## Tuning the band gap of Mo2Te3S (single layer) through the biaxial strain in its plane

Here is our question. At which biaxial strain in its plane does the band gap of Mo2Te3S (single layer) reach 0.91 eV, within 0.03 eV? We answer it with PBEsol calculations in VASP 6.6.1. Keep in mind that only a few settings are available. They are 0, +1.2, +2.4 and +4.8 %.

We begin at 0 %. The first run gives 1.11 eV.

The first run sat at one end of the range of settings, and its result came out too high. That leaves settings on one side only. The next run, at +2.4 %, gives 0.92 eV.

The result is close enough to the target of 0.91 eV. We can stop the search now.